For MgZnO2 (P4mm), the aim is a birefringence of -0.0416, within 0.0010. The strain along [001] under uniaxial stress is varied, and each setting is calculated with PBEsol in VASP 6.6.1. Runs can be carried out at -1.5, -0.75, 0, +0.75 and +1.5 %, and at no other setting.

The initial run is made at −0.75 % and gives -0.0370.

The result lies above the target. A single run gives no direction, so the next run is at +0.75 %. This yields -0.0276.

Drawing a straight line through the two latest points places the target near −1.48 %. The run is made at −1.5 %, the nearest available setting, and gives -0.0422.

With -0.0422 at −1.5 %, the target is met. The search ended after three runs.